## A target volume per atom among crystals that contain tin

The candidates are 11 crystals that contain tin. The goal is a volume per atom of 28.04 Å³, within 0.80 Å³. Each candidate is calculated separately with PBE+D3(BJ) in VASP. The search uses the known mean atomic mass of each candidate, given below.

| candidate | mean atomic mass (u) |
|---|---|
| TiSn3S8 (Pm) | 55.0 |
| SnSO (P-4m2) | 55.6 |
| CaZnSn2O4 (I4mm) | 50.9 |
| RbSnBr3 (cubic perovskite) | 88.8 |
| SnPb3I8 (P-3m1) | 146.3 |
| Sn5SeS9 (P3m1) | 64.1 |
| Mo2Sn2SeS7 (Pm) | 61.1 |
| GeSn3Se6S2 (P-3m1) | 80.6 |
| VSn2Se3S3 (Cm) | 69.1 |
| ZnSn7O8 (Pmm2) | 64.0 |
| HgSnSe2 (Cm) | 119.3 |

Among crystals that contain tin, a higher mean atomic mass mostly goes with a larger volume per atom. The search uses this to choose the next candidate.

1. The first calculation is for SnPb3I8. The volume per atom is 41.41 Å³.
2. The value is too high. GeSn3Se6S2 is calculated next, because its mean atomic mass of 80.6 u is lower. The result is 23.94 Å³.
3. A straight line through the last two results puts the target at a mean atomic mass of about 96.0 u. Among the remaining candidates, RbSnBr3 comes nearest, at 88.8 u. It gives 38.41 Å³.

The interval for the wanted mean atomic mass is now bounded by 80.6 u and 88.8 u. This interval follows from the results so far and the search rule. No untried candidate lies inside it, so the search ends here. In total, three runs were made. The nearest value came from GeSn3Se6S2, at 23.94 Å³.